We search 13 crystals of space group P6_3/mmc for a Young's modulus of 573.79 GPa, within 20.00 GPa, using r2SCAN+rVV10 calculations in the unnamed plane-wave code, one candidate after another. Known from earlier calculations, the volume per atom of each candidate is given in the following table.

| candidate | volume per atom (Å³) |
|---|---|
| GaP | 24.66 |
| WS2 | 18.12 |
| InTe | 35.93 |
| TaB2 | 9.69 |
| MoTe2 | 25.68 |
| MoSe2 | 20.65 |
| WSe2 | 20.67 |
| WO2 | 11.33 |
| VTe2 | 26.18 |
| WTe2 | 25.69 |
| VB2 | 8.25 |
| TaSe2 | 22.39 |
| Ba3BPO3 | 22.04 |

In earlier results for crystals of space group P6_3/mmc, crystals with a larger volume per atom mostly show a lower Young's modulus. That is the rule used here to select candidates.

1. First, WO2 is calculated, giving 173.47 GPa.
2. Too low. A smaller volume per atom is needed, so VB2 (8.25 Å³) is next, giving 568.81 GPa.

The search among the candidates therefore ends with this crystal, whose result lies within the tolerance.